Target: volume per atom of 24.16 Å³ for AlGa2In3P6 (P31m), within 0.07 Å³. Setting to vary: biaxial strain in the (0001) plane. Calculations with GFN1-xTB in tblite. The available settings are -2, -1, 0, +1 and +2 %. Nothing in between can be run.

Run 1, at -2 %, gives 23.27 Å³. 0 % is next, because stretching a crystal usually gives it more volume and the value so far is too low. It gives 23.95 Å³. From a straight line through the last two results: about +0.6 %. Nearest setting, +1 %, gives 24.29 Å³. 0 % and +1 % are neighbours, and the target of 24.16 Å³ falls between their results. Neither is close enough. The search ends without a match. Best is +1 %, at 24.29 Å³. Linear interpolation gives about +0.6 % for the target.